Which share of P replaced by As puts the transverse speed of sound of Al2In2SbP3 (Amm2) at 2.45 km/s, within 0.02 km/s? Calculations with PET-OMAD-S in UPET settle it. Runs are only available at 0, 33.3, 66.7 and 100 %.

First run at 0 %, result 2.67 km/s. The value from the first run, at the edge of the available settings, is too high. That leaves one direction only, and 66.7 % gives 2.45 km/s. That is close enough, so the search stops after two runs.